The question is at which strain along [010] under uniaxial stress the mean nearest-neighbour distance of Cd2TeSe (Cm) reaches 2.7327 Å, within 0.0007 Å. Calculations with PBE in GPAW answer it. The set of accessible settings is limited to -3, -1.5, 0, +1.5 and +3 %.

The first run is made at 0 %. It gives 2.7304 Å. The current value is too low. It is known that stretching a crystal usually moves its atoms apart. The next setting is chosen on that basis. The run uses +3 %. It gives 2.7348 Å. Drawing a straight line through the last two runs puts the target at about +1.6 %. The run is made at +1.5 %, as close as possible. It gives 2.7331 Å. The condition is fulfilled. No further runs are needed.